The share of Ge replaced by C required for a given maximum zone-centre vibration frequency of Si5Ge6Sn (Pm)

Calculations with PET-MAD-S 1.6 in UPET 0.3.1 are used to find the share of Ge replaced by C at which the maximum zone-centre vibration frequency of Si5Ge6Sn (Pm) comes to 885.61 cm⁻¹, allowing a deviation of 20.00 cm⁻¹. The available settings are restricted to 0, 16.7, 50, 83.3 and 100 %, and no intermediate values can be computed.

A first calculation at 50 % yields 789.35 cm⁻¹. Being too low, this value calls for a second run, since the direction of change cannot be inferred from one result. At 0 % the value is 405.20 cm⁻¹. The last step went in the wrong direction, so the next run is made on the other side, at 100 %. It gives 891.06 cm⁻¹. This value lies within the tolerance, so no further runs are needed. Exactly 885.61 cm⁻¹ would, on interpolation between the runs, correspond to a setting of about 97.3 %.